### The pressure at which TiSnPb2O6 (P4/mmm) reaches a target mean nearest-neighbour distance

The question is which pressure gives TiSnPb2O6 (P4/mmm) a mean nearest-neighbour distance of 2.101 Å, within 0.001 Å. It is answered by calculations with PBEsol, carried out in VASP 6.6.1. Calculations are available only at the following settings: 0, 3, 6 and 9 GPa.

A first calculation at 0 GPa gives 2.131 Å. As the result to date is too high, and because pressure usually brings the atoms closer together, the search moves to 3 GPa. This gives 2.121 Å. Drawing a straight line through the last two results gives about 9.0 GPa for the target. The run is made at 9 GPa, the nearest available setting, and yields 2.101 Å. That is close enough to 2.101 Å, and no further runs are made. In total three runs were needed.